Calculations with PBEsol in VASP 6.6.1 are used to locate the biaxial strain in the (001) plane at which Ba2CuAg3O4 (C2/m) has a band gap of 1.699 eV, within 0.006 eV. Calculations are available only at -1.2, 0, +1.2 and +2.4 %.

At 0 %, the starting point, the value is 1.738 eV. Since the result is too high and its dependence on the setting is not yet known, a second run follows at +1.2 %. It yields 1.698 eV. The value falls within the tolerance, which ends the search after two runs.